A search was made among 14 films with (11-20) faces for an electron affinity of 2.92 eV, within 0.06 eV, with each candidate calculated in turn using r2SCAN in VASP. For each candidate, the band gap obtained in earlier calculations is listed in the table that follows.

```
candidate           crystal structure    film  band gap (eV)
Ga3In2SbAs4(11-20)                R3m   8.4 Å            1.3
AlInO3(11-20)                     R3m  11.4 Å            2.2
Mg2Cd3Te5(11-20)                  R3m   9.2 Å            2.3
ScInN2(11-20)                    P3m1   3.6 Å            1.8
InB3Sb2P2(11-20)                  R3m   7.4 Å            0.8
GaInSbP(11-20)                   P3m1   6.3 Å            0.5
GeSnSeS(11-20)                    R3m   8.0 Å            1.1
Al4SbAs2P(11-20)                 P3m1   6.1 Å            1.0
ZnCdHgTe3(11-20)                 P3m1   6.7 Å            1.6
In2SbAs(11-20)                    R3m   4.5 Å            1.6
ZnHgSeS(11-20)                    R3m   6.0 Å            1.7
Mg4Se3S(11-20)                  P-6m2   4.5 Å            3.2
AlSb(11-20)                  wurtzite  10.9 Å            1.4
Hg2TeSe(11-20)                    R3m   6.9 Å            0.9
```

The choice of candidates was guided by earlier results for films with (11-20) faces, in which the electron affinity was mostly smaller where the band gap was larger. The first calculation, for GeSnSeS(11-20), yielded 3.84 eV. As the value exceeded the target, the next candidate was Mg2Cd3Te5(11-20), whose band gap was larger at 2.3 eV. The result was 3.52 eV. Being too high, the result led to the choice of Mg4Se3S(11-20), a crystal with a larger band gap of 3.2 eV, which yielded 2.92 eV. This crystal satisfied the requirement of 2.92 eV, and the search closed after three runs.